At which pressure does MnS (wurtzite) reach a maximum atomic spin moment of 4.542 μB, within 0.004 μB? I worked this out with HSE12s calculations in VASP 6.6.1. All structures had been relaxed beforehand with PBEsol. For the setting itself, the options are limited to 0, 1.5, 3, 4.5 and 6 GPa.

At 6 GPa, the first result was 3.295 μB.

After the first result came back too low at an end of the range, the search could only go one way. 4.5 GPa was next in line and returned 4.541 μB. This lands close enough to the target of 4.542 μB, and the search ended after two runs.